Using LDA in Quantum ESPRESSO, we look through 11 crystals that contain palladium one by one for a maximum atomic spin moment of 2.931 μB, within 0.100 μB. For the structures, we used geometries relaxed with PBEsol. Earlier calculations provide the density of states near the Fermi level for every candidate, shown here.

```
candidate          DOS within 0.2 eV of the Fermi level (states/eV per atom)
FePdPt2 (P4/mmm)                                                        1.24
Ni2CuAgPd2 (Amm2)                                                       1.24
Ni3Pd (R-3m)                                                            1.66
Fe3Pd3Pt2 (P-4m2)                                                       0.98
Mn3Pd3AsP2 (P-6)                                                        0.82
NiPd (P4/mmm)                                                           1.68
Co2NiPd (Cmmm)                                                          1.16
FeCo2Pd (P4/mmm)                                                        0.94
Mn2Ni4AuPd (Pmmm)                                                       0.94
CoNi2Pd (P-6m2)                                                         1.23
Fe4Co5Pd (Cmmm)                                                         1.38
```

For crystals that contain palladium, previous results suggest that the maximum atomic spin moment is usually smaller when the density of states near the Fermi level is higher. This steers the search.

A first calculation, for NiPd, yields a maximum atomic spin moment of 0.784 μB. The result is too low. Choosing a lower density of states near the Fermi level, we take Co2NiPd, whose density of states near the Fermi level is 1.16 states/eV per atom, and get 1.780 μB. The value falls short of the target, which points to a lower density of states near the Fermi level. The next candidate is Mn3Pd3AsP2, with 0.82 states/eV per atom, giving 3.014 μB. This is the crystal we were looking for, so the search ends here.